SrMg2N2 (P-3m1): dependence of the density on biaxial strain in the (0001) plane

Target: a density of 3.97 g/cm³ (tolerance 0.01 g/cm³) for SrMg2N2 (P-3m1), adjusted through the biaxial strain in the (0001) plane. Method: MACE-MPA-0+D3(BJ), MACE. Calculations are available only at -3.6, -2.4, -1.2 and 0 %.

Starting at 0 %, the calculation gives 3.85 g/cm³. The value obtained so far is too low, and stretching a crystal usually lowers its density. The search therefore moved to -1.2 %, where the result is 3.91 g/cm³. From a straight line through the previous two runs, the target is expected at about -2.4 %. The next run was therefore made at -2.4 % and gives 3.97 g/cm³. With this result inside the tolerance, the search is complete. It required three runs.

The complete set of runs, in the order performed, is given in the following table.

```
strain (%)	density (g/cm³)
0	3.85
-1.2	3.91
-2.4	3.97
```